Which biaxial strain in the (001) plane gives the target strain normal to the plane in In4P3N (P-43m)

The question is what biaxial strain in the (001) plane brings the strain normal to the plane of In4P3N (P-43m) to 1.7 %, give or take 0.2 %. It is settled by PBE calculations in VASP. The choice is restricted to -1.6, -0.8, +0.8 and +1.6 %.

The first run, at +0.8 %, gives -0.9 %.

So far the result is too low. It is known that a crystal that is stretched in a plane usually gets thinner across it. The search therefore moves to -1.6 %, which gives 1.7 %. That is within the tolerance, so the search ends here.